To find the strain along [110] under uniaxial stress at which SiO2 (rutile) has a volume per atom of 7.641 Å³ (within 0.010 Å³), I ran r2SCAN+rVV10 calculations in VASP 6.6.1. The set of possible settings is fixed: -2, -1, 0, +1 and +2 %.

The first run, at +2 %, gives 7.880 Å³.

So far the value is too high. The next setting follows from the fact that stretching a crystal usually gives it more volume, which points to +1 %. Its result is 7.817 Å³.

A straight line through the last two runs reaches the target at about −1.8 %. The nearest available setting is −2 %, which gives 7.635 Å³.

With this result inside the tolerance, the search is complete after three runs.